To see where the maximum zone-centre vibration frequency of CdS (zinc blende) comes to 334.4 cm⁻¹ within 9.0 cm⁻¹, I varied the share of S replaced by Te and calculated each case with Stillinger-Weber in LAMMPS 22 Jul 2025. Runs are possible only at 0, 25, 50, 75 and 100 %.

The first calculation was at 100 %. It came out at 203.8 cm⁻¹. The value from my first run was too low, and that run had used the last setting available in that direction. That left one side only, so I tried 75 % and got 330.5 cm⁻¹. That falls within the tolerance, so I did not need further runs. It took two runs in all.